To locate the biaxial strain in the (100) plane giving a volume per atom of 25.816 Å³ (within 0.030 Å³) for VSbTe2Se2 (P2/m), a series of PBEsol calculations was run in VASP. The grid of settings comprised -1, 0, +1 and +2 % only.

The initial setting was 0 %, giving 25.633 Å³. The result was too low. It is known that stretching a crystal usually gives it more volume. The search therefore moved to +1 %, and this run gave 25.814 Å³. The value was within the tolerance, and the search was complete after two runs.